Calculations with MACE-MPA-0 in MACE 0.3.16 are used to find, among 13 crystals of space group Imm2, one whose bulk modulus equals 50 GPa within 10 GPa. One candidate is calculated at a time. The volume per atom of each candidate is known from earlier calculations and is listed below.

```
candidate,volume per atom (Å³)
Ga5SbP4,22.392
In3SbAs2,31.772
AlGaIn2O6,16.327
B3PN2,8.078
CoNiOsSi6,13.991
Pd3Rh5Mo,14.684
Mg3TeSeS,28.052
Ta2NbN3,11.354
Nb2V2CN3,10.115
CoNi2Si3Ge3,14.470
Zn3TeO2,16.382
Al5P3N2,15.838
AlIn2As2P,26.192
```

Among crystals of space group Imm2, a larger volume per atom has mostly gone with a lower bulk modulus in earlier results, and the search uses this as a guide.

The first candidate is CoNi2Si3Ge3, with a bulk modulus of 138 GPa. As the result exceeds the target, the next candidate should have a larger volume per atom. Ga5SbP4, with 22.392 Å³, yields 72 GPa. A linear estimate from the last two results places the target near a volume per atom of 25.033 Å³. The closest remaining candidate is AlIn2As2P, at 26.192 Å³, which yields 67 GPa. To bring the result down, a crystal with a larger volume per atom is chosen, namely Mg3TeSeS at 28.052 Å³, and it yields 47 GPa. Mg3TeSeS gives 47 GPa, which meets the target of 50 GPa, after four runs.